Our aim was to tune the pressure until the lattice parameter a of AlPt (P2_13) came within 0.0020 Å of 4.8452 Å. All runs were done in the unnamed plane-wave code with PBEsol. The calculations could be done at 0, 1.5, 3 and 6 GPa only.

At 0 GPa, the result is 4.8683 Å. So far the value is too high. We know that pressure usually shortens the lattice parameters, so the next step was 1.5 GPa, which gave 4.8564 Å. A straight line through the last two runs reaches the target at about 2.9 GPa. The nearest setting we can use is 3 GPa, and it gives 4.8450 Å. This meets the target of 4.8452 Å within the tolerance, which ends the search.